Using PBE in Quantum ESPRESSO 7.5, we search 15 crystals that contain tantalum for one with a Drude plasma energy of 4.301 eV, allowing a deviation of 0.200 eV. Candidates are calculated one at a time.

From earlier calculations, the candidates have the following values of Fermi velocity.

| candidate | mean Fermi velocity (×10⁵ m/s) |
|---|---|
| ZrTaC2 (P4/mmm) | 7.41 |
| Ta2Ag (CdI2 type) | 4.78 |
| TiTaCu2 (Heusler) | 1.96 |
| TaB2 (P6/mmm) | 8.46 |
| TaNi2 (I4/mmm) | 4.14 |
| TaCo3 (Cu3Au type) | 2.57 |
| TaSiC2 (P-4m2) | 4.04 |
| TaNbC2 (P4/mmm) | 8.48 |
| TaNbN (P3m1) | 6.23 |
| TaVN (P3m1) | 4.57 |
| TaVN2 (P3m1) | 2.53 |
| TiTaMo2 (Heusler) | 4.87 |
| TaW3 (P2/m) | 7.53 |
| TaIr3 (Cu3Au type) | 5.96 |
| TiTaC2 (P4/mmm) | 6.76 |

Earlier results for crystals that contain tantalum show that those with a higher Fermi velocity mostly have a higher Drude plasma energy. We use this to guide the choice of the next candidate.

1. The first candidate is TiTaMo2, with a Drude plasma energy of 7.668 eV.
2. The value lies above the target. We therefore choose a crystal with a lower Fermi velocity, namely TiTaCu2 (1.96 ×10⁵ m/s), which gives 3.546 eV.
3. From a linear estimate, a Fermi velocity of about 2.49 ×10⁵ m/s should hit the target. Of the remaining crystals, TaVN2 is closest at 2.53 ×10⁵ m/s, and its result is 2.684 eV.
4. Here the rule of thumb fails: the result for TaVN2 lies further from the target. Other things besides the Fermi velocity matter, and we go on. Since the result is below the target, we look for a higher Fermi velocity. TaVN, at 4.57 ×10⁵ m/s, gives 4.988 eV.
5. Drawing a straight line through the previous two points, the target should be near a Fermi velocity of 3.96 ×10⁵ m/s. The nearest remaining candidate is TaSiC2, at 4.04 ×10⁵ m/s, which gives 4.604 eV.
6. That is too high. Moving to a lower Fermi velocity, we take TaCo3, whose Fermi velocity is 2.57 ×10⁵ m/s. Its result is 4.264 eV.

This result meets the tolerance, so this crystal is the one we wanted.